In this exercise, the formation energy of 8 crystals of space group I4/mmm is calculated candidate by candidate with PBE+U in VASP 6.6.1, until one is found at −2.113 eV/atom within 0.100 eV/atom. The mean atomic mass of each candidate is already known and is listed below.

| candidate | mean atomic mass (u) |
|---|---|
| Eu2Cu6P5 | 64.6 |
| Rb2Gd2Ti3O10 | 46.4 |
| SrCr2Mo2O9 | 37.7 |
| SrLa2Cr2O7 | 48.5 |
| CrCu3F6 | 35.7 |
| Na2Ca2V3O10 | 25.8 |
| Gd2Zr2Co4Ge7 | 82.7 |
| Eu2Ga10Pt | 92.0 |

Earlier results for crystals of space group I4/mmm show that those with a higher mean atomic mass mostly have a higher formation energy as well. This guides the choice of the next candidate.

1. The search starts at Rb2Gd2Ti3O10, whose calculated formation energy is −3.325 eV/atom.
2. Since the value is too low, the next candidate should have a higher mean atomic mass. We choose Eu2Cu6P5 (64.6 u), which gives −0.490 eV/atom.
3. A straight line through the last two results puts the target at a mean atomic mass of about 54.2 u. Of the remaining candidates, SrLa2Cr2O7 comes nearest (48.5 u), and it gives −3.170 eV/atom.

With these results in hand, the search ends without a match. Taken together with the rule that guided the search, the evidence places the wanted crystal's mean atomic mass between 48.5 u and 64.6 u, yet none of the untried candidates falls in that interval. The closest value found was that of SrLa2Cr2O7, at −3.170 eV/atom.